We look for the share of As replaced by P at which Al4Ga2Sb3As3 (Pm) has a lattice parameter a of 7.2791 Å. A difference of 0.0080 Å is allowed. The runs use PET-OMat-S in UPET 0.3.1. The choice is limited to 0, 33.3, 66.7 and 100 %. A run at a setting in between is not possible.

At 0 %, the first run gives 7.3231 Å.

The first run already sat at an end of the range and came out too high. So the search can only move in one direction. We try 33.3 % next. It gives 7.2759 Å. This meets the target. The search is over after two runs.